The task was to find the thickness of a film with (11-20) faces that brought the band gap of MgZn2CdS4 (R3m) to 2.75 eV, within 0.03 eV. Calculations were done with PBEsol in Quantum ESPRESSO. The search was limited to the settings for which runs were possible, namely 3.9, 5.9, 7.8 and 9.8 Å.

At 9.8 Å, the first result was 2.25 eV. Because the first run, at an extreme setting, already gave a value that was too low, the search could only move in one direction. 5.9 Å came next and gave 2.43 eV. The previous step fell short, so 3.9 Å, further along, came next. It gave 2.76 eV. It was within the tolerance, so the search stopped there.

All runs are collected in the following table in the order they were carried out.

```json
[
  {"thickness (Å)": 9.8, "band gap (eV)": 2.25},
  {"thickness (Å)": 5.9, "band gap (eV)": 2.43},
  {"thickness (Å)": 3.9, "band gap (eV)": 2.76}
]
```